My aim in this section is to find the thickness of a film with (110) faces at which CdS (zinc blende) attains an electron affinity of 3.898 eV, to within 0.030 eV. The calculations were done with PBE0@PBE, using GPAW. Before these calculations, I relaxed the structures with a different method, PBE. The available data are limited to the settings 6.3, 10.5, 14.6 and 18.8 Å.

I started the search at 6.3 Å, where the value comes out as 3.605 eV. I began at one end of the range of settings, and the result there was too low. All remaining candidates lie on the opposite side, so the second run uses 10.5 Å. It gives 3.902 eV. The result falls within the tolerance, and two runs were enough to reach it.